Which of 10 crystals that contain selenium has a volume per atom of 39.22 Å³, to within 0.50 Å³? To answer this, the volume per atom is calculated for individual candidates in turn, using PBE+D3(BJ) in Quantum ESPRESSO 7.5.

For all candidates, the mean atomic mass is available in advance, as given in the following table.

```
candidate          mean atomic mass (u)
GaSe (NiAs type)                     74
Sb2TeSe2 (R-3m)                     106
Mg3ZnSe4 (Pm-3m)                     57
In2SeS (P6_3mc)                      85
SnSeS (P2_1/m)                       77
As2Se2O (P4/nmm)                     65
GaSe (P6_3/mmc)                      74
In2SeS (R3m)                         85
La2Se3 (R-3m)                       103
Cs2HgSe (Heusler)                   136
```

Within crystals that contain selenium, earlier results show a larger volume per atom for most of those with a higher mean atomic mass. This serves as a guide in choosing among the candidates.

For Mg3ZnSe4, the first candidate, the calculated volume per atom is 19.60 Å³.

Since the result falls short of the target, the next candidate should have a higher mean atomic mass. This is Cs2HgSe (136 u), which gives 39.10 Å³.

The search is therefore complete, with this crystal as the result after two runs.